# Comparing crystals of two elements against a target Young's modulus

The question is which of 13 crystals of two elements has a Young's modulus of 37.32 GPa, within 7.00 GPa. To answer it, the Young's modulus is calculated with SevenNet-0 in SevenNet 0.13.0, one candidate after the other. For each candidate, the volume per atom is already available from earlier calculations.

| candidate | volume per atom (Å³) |
|---|---|
| Co3Cu (P-6m2) | 11.075 |
| RbCl (rock salt) | 37.808 |
| NbZn3 (Cu3Au type) | 15.376 |
| AlFe (CsCl type) | 11.827 |
| Hf8C5 (R-3m) | 15.262 |
| V5Au (Cmmm) | 14.267 |
| Si9C (I-4) | 18.055 |
| TiAg3 (Cu3Au type) | 17.649 |
| LaAs (zinc blende) | 39.019 |
| FeMo7 (Im-3m) | 15.462 |
| Mg2Si (antifluorite) | 21.470 |
| FeNi2 (I4/mmm) | 10.727 |
| ScSb (rock salt) | 25.849 |

Among crystals of two elements, a larger volume per atom mostly goes with a lower Young's modulus, according to earlier results. The search uses this to choose the next candidate.

For FeMo7, the first candidate, the calculated Young's modulus is 49.52 GPa. Since the value is too high, we turn to TiAg3, with a larger volume per atom of 17.649 Å³. The result is 59.30 GPa. The result for TiAg3 moved away from the target, against the rule of thumb, so the volume per atom does not account for everything. The search goes on. Since the value is too high, we turn to Mg2Si, with a larger volume per atom of 21.470 Å³. The result is 57.49 GPa. To bring the value down, the search moves to a larger volume per atom. With 25.849 Å³, ScSb is chosen, and it gives 36.23 GPa. This crystal meets the target within the tolerance, which ends the search after four runs.